Search over the pressure for a target lattice parameter c in AgInTe2 (P-4m2)

We determine the pressure at which the lattice parameter c of AgInTe2 (P-4m2) reaches 6.5470 Å within 0.0040 Å, using PBE calculations in VASP. Calculations are available only at the following settings: 0, 0.5, 1 and 1.5 GPa.

Starting at 0 GPa, the calculation returns 6.6043 Å. The result so far is too high. Given that pressure usually shortens the lattice parameters, 1 GPa is chosen next and yields 6.5482 Å. With this result inside the tolerance, the search concludes after two runs.